Among 10 crystals of space group Cm, we look for one with a Young's modulus of 74.2 GPa, within 1.0 GPa. Each candidate is calculated in turn, using Stillinger-Weber in LAMMPS. The mean nearest-neighbour distance of each candidate is known from earlier calculations and is listed below.

```
candidate      mean nearest-neighbour distance (Å)
Zn4TeS3                                     2.3984
Zn3CdTe2SeS                                 2.4906
Hg4TeS3                                     2.5681
Zn3HgTeS3                                   2.4318
Zn2Cd2TeSe3                                 2.5450
ZnCd3TeSe2S                                 2.5199
Cd4TeS3                                     2.5597
Cd6Te2SeS3                                  2.5907
Cd3Hg3Te3SeS2                               2.6151
Zn2CdHgTe4                                  2.6790
```

We choose with a rule drawn from earlier results for crystals of space group Cm: a larger mean nearest-neighbour distance mostly means a lower Young's modulus.

1. Our first choice is Hg4TeS3. Its Young's modulus is 54.6 GPa.
2. To bring the value up, we pick Zn3HgTeS3, whose mean nearest-neighbour distance of 2.4318 Å is smaller. This yields 78.4 GPa.
3. The value exceeds the target, so we turn to a crystal with a larger mean nearest-neighbour distance. For Zn3CdTe2SeS, at 2.4906 Å, the result is 77.5 GPa.
4. The result lies above the target. We therefore move to ZnCd3TeSe2S, with a larger mean nearest-neighbour distance of 2.5199 Å, and obtain 77.3 GPa.
5. That is too high, so next we take a crystal with a larger mean nearest-neighbour distance: Zn2Cd2TeSe3, whose mean nearest-neighbour distance is 2.5450 Å. It gives 74.7 GPa.

That matches 74.2 GPa within the tolerance, so this crystal is the one sought, found after five runs.